The target is a minimum direct gap of 1.10 eV for SiGeSn2O8 (Pm), within 0.01 eV, and the setting to find is the biaxial strain in the (001) plane. The runs used PBE in Quantum ESPRESSO. We can only run the calculations at 0, +0.5, +1 and +1.5 %.

Starting at 0 % gives 1.21 eV. With the first run at the limit of the range giving a value that was too high, every remaining setting lies on one side of it. Next in line was +1 %, which gave 1.10 eV. This meets the target of 1.10 eV within the tolerance, and the search stops after two runs.